Aim: a crystal among 12 crystals that contain oxygen with a band gap of 10.6 eV, within 0.2 eV. Method: HSE06@PBE in GPAW, one candidate at a time. I took the crystal structures from a previous relaxation with r2SCAN.

Known beforehand is the mean atomic mass of each candidate, as listed here:

<table>
<tr><th>candidate</th><th>mean atomic mass (u)</th></tr>
<tr><td>B2O3 (Cmc2_1)</td><td>13.92</td></tr>
<tr><td>SnO2 (C222_1)</td><td>50.24</td></tr>
<tr><td>LiBiO3 (R-3c)</td><td>52.78</td></tr>
<tr><td>Zn4AlInO7 (P6_3/mmc)</td><td>39.64</td></tr>
<tr><td>LuYSi2O7 (C2)</td><td>39.28</td></tr>
<tr><td>Sr4Bi2O (I4/mmm)</td><td>112.06</td></tr>
<tr><td>ZrHfPb2O6 (Fm-3m)</td><td>78.01</td></tr>
<tr><td>BaSr2Sn3O9 (P4/mmm)</td><td>54.18</td></tr>
<tr><td>Mg2ZnCd3O6 (P2/m)</td><td>45.60</td></tr>
<tr><td>HfSnO3 (cubic perovskite)</td><td>69.04</td></tr>
<tr><td>YAlO3 (R-3c)</td><td>32.78</td></tr>
<tr><td>Zn5CdO6 (Cm)</td><td>44.61</td></tr>
</table>

I guide the choice by a trend seen in earlier results for crystals that contain oxygen: those with a higher mean atomic mass mostly have a smaller band gap.

I start with Mg2ZnCd3O6. Its band gap comes out as 1.5 eV.

Too low. The next candidate has a lower mean atomic mass: B2O3 (13.92 u). The result is 10.6 eV.

With this crystal the target is met, and I end the search after two runs.